From a set of 16 crystals that contain yttrium, a crystal with an elastic constant C12 of 49 GPa is sought, with a tolerance of 3 GPa. The elastic constant C12 is computed for one candidate at a time using PET-OMat-S in UPET 0.3.1. Values of the formation energy from earlier calculations are available for each candidate and are shown in the table below.

| candidate | structure | formation energy (eV/atom) |
|---|---|---|
| Y2Sc4GaN7 | R3m | -1.5866 |
| Y2Sc6CN | Fm-3m | -0.3293 |
| LiY2ZnIn2 | P-6m2 | -0.4076 |
| YPd3 | Cu3Au type | -0.8682 |
| YZn | CsCl type | -0.3733 |
| YSc7N8 | P4/mmm | -1.9168 |
| ErYZnCd | F-43m | -0.3261 |
| Y2In3N5 | I4/mmm | -0.5631 |
| Y2Pt2BiSb | R3m | -1.1126 |
| YTi2N | P6_3/mmc | -0.7824 |
| YGaN2 | P-6m2 | -0.7698 |
| Y2CoAgBi2 | R3m | -0.4625 |
| YNbBe2Si2 | P-3m1 | -0.5680 |
| YNbFe4 | F-43m | -0.0329 |
| LiY3Mg2Pd2 | R-3m | -0.3099 |
| YIn7N8 | P4/mmm | 0.0010 |

In earlier results for crystals that contain yttrium, those with a higher formation energy have mostly shown a lower elastic constant C12. The search makes use of this relation when selecting candidates.

1. The search begins with YNbBe2Si2. Its elastic constant C12 is calculated to be 64 GPa.
2. The value lies above the target. The search therefore moves to LiY3Mg2Pd2, whose formation energy of -0.3099 eV/atom is higher, and obtains 45 GPa.
3. Fitting a straight line to the last two points gives a formation energy of roughly -0.3642 eV/atom for the target. Among the candidates left, YZn, with -0.3733 eV/atom, is closest. Its result is 39 GPa.
4. Contrary to expectation, the result for YZn is further from the target. The formation energy alone does not account for the behaviour, and the search continues. Being below the target, this result points to a crystal with a lower formation energy. Y2In3N5, whose formation energy is -0.5631 eV/atom, gives 51 GPa.

The value agrees with the target of 49 GPa within the tolerance, so this crystal is the one being looked for.